# Finding the strain along [110] under uniaxial stress that gives GePb4C3 (P-43m) its desired density

Calculations with PBE, performed in GPAW, are used to locate the strain along [110] under uniaxial stress at which GePb4C3 (P-43m) has a density of 8.70 g/cm³, within 0.01 g/cm³. Calculations are available only at the following settings: -1.5, -0.75, 0, +0.75 and +1.5 %.

At -0.75 %, the starting point, the calculation returns 8.75 g/cm³. It is well established that stretching a crystal usually lowers its density. As the current result was too high, the setting +0.75 % was the sensible next choice, and it returned 8.69 g/cm³. The result falls within the tolerance, which concludes the search. Interpolation suggests that the precise value of 8.70 g/cm³ lies at around +0.500 %.